The question is which of 12 crystals that contain sulfur has a minimum direct gap of 1.557 eV, within 0.100 eV. The minimum direct gap is calculated for one candidate at a time with r2SCAN in GPAW.

Earlier calculations give the mean nearest-neighbour distance for every candidate, listed below.

```
candidate,structure,mean nearest-neighbour distance (Å)
Zn5CdS6,P3m1,2.341
SnPbSeS,R3m,2.911
TiCu2HgS4,I-42m,2.332
Li2GeS3,Cmc2_1,2.270
NaGaS2,I-42d,2.413
Mg3HgSe2S2,P3m1,2.505
Na2HgSnSe3S,Cm,2.608
Zn2Cd2Te2SeS,Pmm2,2.524
HgSnS2,P3m1,2.841
BeAl2P2S,P-6m2,2.244
NaHS,P2_1/m,1.769
ZrGeSn2Se4S4,C2,2.377
```

Earlier results for crystals that contain sulfur suggest that a larger mean nearest-neighbour distance usually goes with a smaller minimum direct gap, and we use that to guide the choice.

1. First up is SnPbSeS, and its minimum direct gap is 0.247 eV.
2. Since the result is too low, I moved to a crystal with a smaller mean nearest-neighbour distance, namely Na2HgSnSe3S (2.608 Å), which gives 1.141 eV.
3. A linear estimate based on the last two results points to a mean nearest-neighbour distance of around 2.467 Å. I took Mg3HgSe2S2, whose mean nearest-neighbour distance of 2.505 Å is closest, and got 1.609 eV.

That is within tolerance, so this crystal is the answer to the search.